Matching a target effective hole mass across crystals that contain indium

Among 13 crystals that contain indium, we look for an effective hole mass of 0.08 mₑ, within 0.02 mₑ. One candidate at a time, PBE calculations in PySCF 2.15.1 give the effective hole mass. We take the structures from an earlier relaxation with PBEsol. Earlier calculations give the band gap for every candidate, as the following table shows.

```
candidate            band gap (eV)
In2IBr (C2/m)                0.909
InBr (Cmcm)                  0.804
Al3InAs2P2 (Pmm2)            1.251
GaInAsP (Pmm2)               0.300
InB3N4 (P-43m)               3.472
Al2In3BSb3P3 (P31m)          0.394
AlIn3B2Sb3P3 (P31m)          0.641
InBN2 (P3m1)                 0.890
ScAlInN3 (P3m1)              1.700
YAlInN3 (P3m1)               1.582
Sc5InN6 (P2/m)               0.513
AlGaIn2As2P2 (Pmm2)          0.681
Sc2AlInN4 (P4/mmm)           0.843
```

The choice of candidates follows earlier results for crystals that contain indium, in which those with a larger band gap mostly show a larger effective hole mass. Our first calculation, for AlIn3B2Sb3P3, yields 0.18 mₑ. The result is too high. Next comes GaInAsP, whose band gap is smaller at 0.300 eV, and it yields 0.07 mₑ. So this crystal is the one we look for, found after two runs.